Calculations with rMS-RPBEl in VASP 6.6.1 were performed for one candidate at a time, to identify which of 8 crystals that contain iron has a volume per atom of 13.186 Å³ within 0.100 Å³. The following table lists the known mean atomic mass of each candidate.

```
candidate   structure  mean atomic mass (u)
FeSi2          P4/mmm                    37
FeNi3      Cu3Au type                    58
FeRuSi4        P4/mmm                    45
FeNiPt2        P4/mmm                   126
FeRuSi4          Pmma                    45
FeN            I4/mmm                    35
FeO            I4/mmm                    36
TaFePb2O6      P4/mmm                    75
```

For crystals that contain iron, earlier results indicate that the volume per atom tends to be larger when the mean atomic mass is higher. This was used to select the next candidate. For FeNiPt2, the first candidate, the calculated volume per atom is 13.358 Å³. The result is too high. The next candidate, TaFePb2O6, has a lower mean atomic mass (75 u) and gives 13.123 Å³. With this result within the tolerance, the search is complete. It required two runs.